In this exercise, the pressure is varied until the volume per atom of CuAuHg2Si2 (F222) lies within 0.100 Å³ of 16.779 Å³. The volume per atom is calculated with SevenNet-l3i5 in SevenNet. The settings that can be run are 0, 5, 10 and 15 GPa, and nothing in between.

We start at 0 GPa and obtain 18.354 Å³. So far the result is too high, and it is known that pressure lowers the volume per atom. The search therefore continues with 10 GPa and obtains 16.973 Å³. Since the last step did not go far enough, we continue to 15 GPa and get 16.465 Å³. No setting meets the tolerance. The target of 16.779 Å³ lies between the results for 10 GPa and 15 GPa, two neighbouring settings, but neither is close enough. The closer one is 10 GPa, with 16.973 Å³. A straight line between the two results reaches 16.779 Å³ at about 11.9 GPa.

The table below lists every run described above, in the order in which they were made.

| pressure (GPa) | volume per atom (Å³) |
|---|---|
| 0 | 18.354 |
| 10 | 16.973 |
| 15 | 16.465 |